## The minimum optical phonon frequency of ScPO4 (I-4) as a function of biaxial strain in the (001) plane

The aim was to find the biaxial strain in the (001) plane at which ScPO4 (I-4) has a minimum optical phonon frequency of 38.8 cm⁻¹, to within 1.0 cm⁻¹, using PET-OMAD-S calculations in UPET 0.3.1. Calculations are available only at 0, +0.8, +1.6 and +2.4 %, so the answer is limited to these settings.

We started at +2.4 %, which gives 61.4 cm⁻¹.

With the first run at an extreme setting giving too high a value, there was only one way to go, and +0.8 % was run next, giving 44.7 cm⁻¹.

The last two runs, joined by a straight line, suggest roughly +0.23 %, and the nearest setting we could use, 0 %, yields 38.4 cm⁻¹.

This lies within the tolerance around the target of 38.8 cm⁻¹, so the search ends after three runs.